Among 10 films with (001) faces, we want one whose ionisation energy comes to 8.727 eV, within 0.200 eV. The calculations use HISS in the unnamed code, one candidate at a time. A different method, HSE06, was used earlier to relax the crystal structures.

Here is the band gap for each candidate, as found in earlier calculations:

```
candidate       crystal structure    film  band gap (eV)
SrGeF6(001)                 Fm-3m  12.6 Å          9.358
GaBiO3(001)                  Pcca  14.9 Å          3.548
BaMoO4(001)                I4_1/a   9.5 Å          6.362
ScVO4(001)                 I4_1/a   7.9 Å          4.754
Bi2SO2(001)                  Pnnm   5.7 Å          1.270
GeN2(001)                    Pa-3   7.0 Å          2.715
BaTiS4(001)                  C2/c  13.9 Å          2.686
Ca2PN3(001)                  Cmce  16.8 Å          3.966
Ag2SeO4(001)                 Fddd   6.3 Å          4.042
Ba2CuP2O8(001)               C2/m  19.8 Å          4.677
```

Earlier results tell us something useful about films with (001) faces: when the band gap is larger, the ionisation energy is mostly higher as well. This guides which candidate we pick.

1. We start with GaBiO3(001). Its ionisation energy comes out as 5.871 eV.
2. That is too low, so next we try a crystal with a larger band gap: BaMoO4(001), whose band gap is 6.362 eV. It gives 8.710 eV.

We have found our crystal, so the search is finished.